Which of 12 crystals of space group Imm2 has a shear modulus of 63.9 GPa, within 2.0 GPa? The shear modulus is calculated with SevenNet-0 in SevenNet, one candidate at a time.

Earlier calculations give the formation energy of each candidate, listed in the table below.

| candidate | formation energy (eV/atom) |
|---|---|
| VMo3Si4Ge4 | -0.34 |
| ZrHfNb2W2 | -0.07 |
| Hf2SiC | -0.43 |
| VNiPt | -0.44 |
| ZrNbCrN3 | -0.99 |
| AlGa3InAs5 | -0.35 |
| Ga2InSb3 | -0.13 |
| AlGa3InN5 | -0.55 |
| AlGa3InP5 | -0.42 |
| AlGa3InSb5 | -0.14 |
| AlGaAuSb3 | -0.09 |
| Sr2Ca2Sb2O | -1.60 |

We can be guided by a trend seen before in crystals of space group Imm2: those with a higher formation energy mostly have a lower shear modulus. A calculation for AlGa3InP5 comes first and yields 29.3 GPa. We are below the target, so we move to ZrNbCrN3, with a lower formation energy of -0.99 eV/atom. Its result is 64.2 GPa. This is the crystal we were looking for, so the search ends after two runs.